We search 8 crystals that contain platinum for a maximum atomic spin moment of 0.6 μB, allowing 0.1 μB. One candidate at a time is calculated with AM05 in Quantum ESPRESSO. Earlier calculations give the density of states near the Fermi level of each candidate:

```
candidate	structure	DOS within 0.2 eV of the Fermi level (states/eV per atom)
FePt3	Cu3Au type	1.099
FePt	R-3m	0.758
MnPt3	Cu3Au type	0.821
Ni3Pt	Cu3Au type	1.736
FeNi2Pt	P-3m1	1.111
CoPt	CsCl type	1.678
VPt3	Cu3Au type	1.066
NiPt	R-3m	1.500
```

Earlier results for crystals that contain platinum show that those with a higher density of states near the Fermi level mostly have a smaller maximum atomic spin moment. This guides the choice of the next candidate.

The calculation for VPt3, the first candidate, gives 1.3 μB.

The value exceeds the target. A crystal with a higher density of states near the Fermi level is next, FeNi2Pt with 1.111 states/eV per atom, and it gives 2.7 μB.

For FeNi2Pt, the result lies further from the target than before. This shows that the density of states near the Fermi level does not determine everything. To bring the value down, the search moved to a higher density of states near the Fermi level: Ni3Pt, with 1.736 states/eV per atom, gave 0.6 μB.

Its value matches the target of 0.6 μB within the tolerance, so this is the crystal we were looking for.